This search covers 15 crystals that contain magnesium. The target is an effective electron mass of 0.13 mₑ, with a tolerance of 0.01 mₑ, and I calculate the candidates singly with PBEsol in VASP. Before choosing, I collected the band gap of each candidate from earlier calculations, as shown in the following table.

| candidate | structure | band gap (eV) |
|---|---|---|
| Mg2Zn2CdS5 | R3m | 1.7 |
| Mg4TiSnO8 | F-43m | 3.0 |
| MgSiO3 | R3c | 5.4 |
| Mg3CdSn2O8 | Imm2 | 2.0 |
| Mg4SiSnO8 | F-43m | 3.1 |
| MgGe3O4 | P2_1/m | 1.1 |
| MgZnTe2 | P6_3mc | 1.3 |
| Li4Mg4BiAs3 | P-43m | 0.6 |
| Mg2HgS3 | P3m1 | 1.1 |
| MgZn4CdO6 | P3 | 0.8 |
| Mg3Te2Se | Imm2 | 2.1 |
| MgZn3Te2Se2 | C2 | 1.4 |
| MgInSe2I | P2/m | 0.5 |
| LuMgScO4 | I4mm | 2.7 |
| Mg6Se5S | Cm | 2.6 |

Among crystals that contain magnesium, earlier results show that a larger band gap mostly goes with a larger effective electron mass. I let this guide which candidate to try.

I started with Mg3CdSn2O8. Its effective electron mass comes out as 0.26 mₑ. Above target, so the next candidate is MgGe3O4, with a smaller band gap of 1.1 eV. It gives 0.44 mₑ. The result for MgGe3O4 moved away from the target, against the rule of thumb, so the band gap is not all that counts. I continue the search. Since the result is too high, I moved to MgInSe2I, whose band gap is smaller at 0.5 eV. The result is 0.14 mₑ. This crystal meets the target of 0.13 mₑ, and I stopped the search here.